**Biaxial strain in the (110) plane as a control on the strain normal to the plane of Hf4Co7Ge6 (Im-3m)**

To determine the biaxial strain in the (110) plane that gives Hf4Co7Ge6 (Im-3m) a strain normal to the plane of -0.7 % (within 0.2 %), I performed calculations with PBEsol in the unnamed code. The available data are limited to the settings -2.4, -1.2, +1.2 and +2.4 %.

I started the search at +2.4 %, where the value comes out as -1.4 %. The value so far is too low. Since a crystal that is stretched in a plane usually gets thinner across it, I move to +1.2 %, which gives -0.7 %. With this result inside the tolerance, no further runs are needed. The search took two runs.